For MgGaInO4 (R3m), we look for the biaxial strain in the (0001) plane at which the minimum direct gap comes to 2.784 eV, allowing a deviation of 0.010 eV. Each run uses r2SCAN in VASP 6.6.1. Calculations are available only at the following settings: -1.6, -0.8, 0, +0.8 and +1.6 %.

To start, we try 0 %, which gives 2.854 eV. The value is too high, but one result does not show the direction. A second run at +1.6 % gives 2.727 eV. Next, a straight line through the two latest points suggests about +0.88 %. The nearest available choice, +0.8 %, yields 2.790 eV. That value lies close enough to the target of 2.784 eV, and the search stops after three runs.